In this section, 11 crystals that contain fluorine were searched for one with a formation energy of -1.20 eV/atom to within 0.05 eV/atom. The runs were made one after another with rSCAN in VASP. The table below lists the mean atomic mass of the candidates, which was known before the search began.

```
candidate     structure  mean atomic mass (u)
LiBF4             P-43m                  15.6
TiNF       half-Heusler                  27.0
LiGaF4            P-43m                  25.4
HfNF       half-Heusler                  70.5
LaTeF            P6_3mc                  95.2
ZrNF       half-Heusler                  41.4
BiTeF            P6_3mc                 118.5
Cd2HgF6           P-3m1                  59.9
LiAlF4            P-43m                  18.3
LiPF4             P-43m                  19.0
LaBiTe2F2          P3m1                 106.8
```

Previous results had indicated that, among crystals that contain fluorine, a higher mean atomic mass usually meant a higher formation energy, and candidates were chosen with this in view.

1. The first candidate was ZrNF, whose formation energy came out at -2.67 eV/atom.
2. Too low a value led to BiTeF, whose mean atomic mass of 118.5 u was higher. The calculation gave -1.22 eV/atom.

The crystal examined last was accordingly the one being looked for.